At which biaxial strain in the (0001) plane does NiRu3 (P-6m2) have a mean nearest-neighbour distance of 2.591 Å, to within 0.001 Å? We address this with PET-OMat-S calculations in UPET 0.3.1. Runs were possible only at the settings 0, +1, +2 and +3 %.

The starting point is 0 %. It gives 2.596 Å. Since the first setting lies at one end of the range, a result that is too high leaves only one side open. The search moves to +2 %. This run gives 2.591 Å. This value meets the target of 2.591 Å within the tolerance. The search is complete.